Which of 8 crystals that contain niobium has a formation energy of -1.42 eV/atom, within 0.07 eV/atom? We calculate the formation energy one candidate at a time with PBEsol in the unnamed code. For each candidate, the table gives the mean nearest-neighbour distance known from earlier calculations.

```
candidate  structure  mean nearest-neighbour distance (Å)
Ta2NbCN2          Pm                                2.082
HfNbC2          R-3m                                2.250
Nb3CrN4         C2/m                                2.098
NbV2WO8         Imm2                                1.947
Ca2Nb2O7        C2/m                                1.934
TaNbRuW        F-43m                                2.740
TaNbC2          Pmma                                2.221
Ta5NbC3         P31m                                2.175
```

Earlier results for crystals that contain niobium show that those with a larger mean nearest-neighbour distance mostly have a higher formation energy. We use this to guide the choice.

Ta5NbC3 comes first. Its formation energy is -0.65 eV/atom. We need a smaller mean nearest-neighbour distance and take NbV2WO8, with 1.947 Å. It returns -2.39 eV/atom. A linear estimate from the last two results suggests a mean nearest-neighbour distance of roughly 2.074 Å. The closest remaining candidate is Ta2NbCN2 (2.082 Å), which yields -0.99 eV/atom. The search uses three runs in total. Its results and its guiding rule narrow the mean nearest-neighbour distance down to the range between 1.947 Å and 2.082 Å. The list of untried candidates contains nothing in that range, so we end the search with Ta2NbCN2 as the closest case, at -0.99 eV/atom.